### Finding the biaxial strain in the (001) plane that gives TiV4Si3 (I4/mcm) the wanted mean nearest-neighbour distance

Here's a search for the biaxial strain in the (001) plane at which TiV4Si3 (I4/mcm) has a mean nearest-neighbour distance of 2.417 Å (tolerance 0.004 Å). All runs are SevenNet-0, done in SevenNet. We can only run at -3, -1.5, 0, +1.5 and +3 %, which means the closest match among those is the best we can report.

Starting at 0 %, the result is 2.456 Å. The value so far is too high. Since stretching a crystal usually moves its atoms apart, the next setting to try is -3 %, which gave 2.418 Å. This one is inside the tolerance, which ends the search.